### Setting the density of Si7SnC8 (Cm) through the pressure

Search over pressure for Si7SnC8 (Cm), target density 3.766 g/cm³ within 0.008 g/cm³, using GFN1-xTB in tblite. Runs are possible only at 0, 3, 6 and 9 GPa.

Beginning at 6 GPa: 3.820 g/cm³.
Pressure raises the density. With the value too high, this points to 3 GPa, which gives 3.768 g/cm³.
This lies within tolerance. No further runs are needed.